**Mean nearest-neighbour distance of CuSn3O4 (P4mm) as a function of biaxial strain in the (001) plane**

The aim here is to find the biaxial strain in the (001) plane at which CuSn3O4 (P4mm) has a mean nearest-neighbour distance of 2.1245 Å, within 0.0020 Å. The mean nearest-neighbour distance was calculated with r2SCAN+rVV10 in VASP 6.6.1. Runs could be performed only at 0, +1, +2 and +3 %.

A first run at 0 % gives 2.1142 Å.

Our value is too low. We know that stretching a crystal usually moves its atoms apart, so the next setting to try is +1 %, and it yields 2.1255 Å. This is within the tolerance of the target, and the search ends here.